The aim is to find the biaxial strain in the (0001) plane at which the strain normal to the plane of Mo4Te4Se3S (P3m1) equals 0.760 % to within 0.080 %. I use PET-OMat-S+D3(BJ) calculations carried out with UPET 0.3.1. The settings available to me were -1.6, -0.8, +0.8 and +1.6 %, and I have no results in between.

I begin at −0.8 %, where I find 0.389 %.
At this point my result was too low. It is known that a crystal that is stretched in a plane usually gets thinner across it, so the next setting I chose was −1.6 %, and it yielded 0.779 %.
This matches the target of 0.760 % within the tolerance, so I stopped the search after two runs.